This search covers 12 crystals of space group Pmm2. The goal is a Debye temperature of 648.75 K, within 20.00 K. Candidates are calculated one at a time with LDA in VASP. The mean nearest-neighbour distance of each candidate was calculated earlier. The next table gives these values.

| candidate | mean nearest-neighbour distance (Å) |
|---|---|
| AlGaIn2As4 | 2.490 |
| Cd4Te2SeS | 2.612 |
| NaLaTi2O6 | 2.058 |
| YSc2InN4 | 2.241 |
| Al4AsP3 | 2.367 |
| Zn2PdRu | 2.592 |
| Al6Sb2As3P | 2.484 |
| TaNbN2 | 2.199 |
| AlGaIn2Sb2As2 | 2.558 |
| NiAg5Sn2 | 2.771 |
| Cd4Te3S | 2.645 |
| WMoN2 | 2.152 |

The choice is guided by earlier results for crystals of space group Pmm2. In those, the mean nearest-neighbour distance and the Debye temperature mostly move in opposite directions. A larger mean nearest-neighbour distance therefore points to a lower Debye temperature.

We start with WMoN2. The result is 572.97 K. We are below the target. Next is NaLaTi2O6, with a smaller mean nearest-neighbour distance of 2.058 Å. Its result is 657.91 K. The result is close enough to the target. This crystal is the answer.